**Finding the pressure that gives CaCdHg6S8 (P-42m) the volume per atom we want**

Our task is to find the pressure at which CaCdHg6S8 (P-42m) has a volume per atom of 26.1 Å³, within 0.2 Å³. We shall do this by running PBE calculations in VASP. Runs are possible at 0, 2, 4 and 8 GPa, and at no other settings in between or beyond these.

A first run at 8 GPa returns 24.2 Å³. With the value currently too low, we can use the fact that pressure lowers the volume per atom. This points us to 2 GPa, which gives 26.4 Å³. The results at 2 GPa and 8 GPa lie on either side of the target, so we choose 4 GPa, between them, and get 25.6 Å³. No setting meets the tolerance. The target of 26.1 Å³ falls between the results for 2 GPa and 4 GPa, which are next to each other in the list of settings. Of these, 2 GPa comes closest, giving 26.4 Å³. Drawing a straight line between the two results suggests the target would be reached at roughly 2.7 GPa.